# Share of Se replaced by Te needed for a given formation energy in Ga2Se3 (Cc)

Runs with PET-OMat-S+D3(BJ) in UPET 0.3.1 are used to find the share of Se replaced by Te at which Ga2Se3 (Cc) reaches a formation energy of -0.565 eV/atom. A deviation of up to 0.010 eV/atom is accepted. We can run at 0, 33.3, 66.7, 83.3 and 100 %. No other settings are possible.

The search begins with a run at 66.7 %, which gives -0.374 eV/atom. The value is too high. With one point the direction is unclear. At 0 %, the second run gives -0.569 eV/atom. This is close enough to the target of -0.565 eV/atom. The search is complete. Between the runs, the interpolated setting for exactly -0.565 eV/atom is about 1.4 %.